The question here is which of 13 crystals that contain indium has a minimum direct gap of 1.90 eV, within 0.07 eV. The minimum direct gap is calculated one candidate at a time with PBEsol in VASP 6.6.1. For all candidates, the mean atomic mass is known in advance. The values are as follows.

| candidate | mean atomic mass (u) |
|---|---|
| AlInCu2Te4 (I-4) | 97 |
| Al2GaIn3N6 (Cm) | 46 |
| ScAl2InO6 (Imm2) | 31 |
| In2HgSe4 (Aem2) | 107 |
| Al5InAs2P4 (Cm) | 44 |
| InPO4 (Pnma) | 35 |
| Ga2InN3 (C222_1) | 49 |
| YSc3Al3In2N9 (P31m) | 37 |
| Y3InN4 (Cmmm) | 55 |
| In2PBr (Pmn2_1) | 85 |
| AlInAsN3 (P2_1) | 43 |
| InAgO2 (R-3m) | 64 |
| KInS2 (I-42d) | 55 |

The choice of candidates is guided by earlier results for crystals that contain indium, in which a higher mean atomic mass mostly came with a smaller minimum direct gap.

The search begins with Ga2InN3. Its calculated minimum direct gap is 0.76 eV. To bring the value up, we go to a lower mean atomic mass. The candidate ScAl2InO6, at 31 u, gives 2.40 eV. This is too high, so a crystal with a higher mean atomic mass is next: Al5InAs2P4, whose mean atomic mass is 44 u. It gives 1.71 eV. The result lies below the target. We therefore move to a lower mean atomic mass and calculate YSc3Al3In2N9 (37 u), which yields 1.92 eV. This crystal is the one sought, and the search ends with four runs in total.